Setting the strain along [111] under uniaxial stress to get the target transverse strain for TaAg3 (Cu3Au type)

My goal was a transverse strain of 0.626 % for TaAg3 (Cu3Au type), within 0.100 %, by adjusting the strain along [111] under uniaxial stress. I did the calculations in SIESTA at the AM05 level. The settings available to me are -3, -1.5, +1.5 and +3 %, and nothing in between.

Starting at +3 %, I got a value of -0.832 %.

The value so far was too low. Since a crystal that is stretched in one direction usually shrinks across it, I knew which side to go to, and the next run at +1.5 % gave -0.467 %.

Following a straight line through the last two results, I expected the target near -3.0 %. So I tried -3 %, the nearest setting, and got 1.075 %.

From a linear estimate based on the last two results, the target should lie near -1.7 %. I ran the closest available setting, -1.5 %, and got 0.565 %.

This meets the target of 0.626 % within the tolerance, and I ended the search after four runs.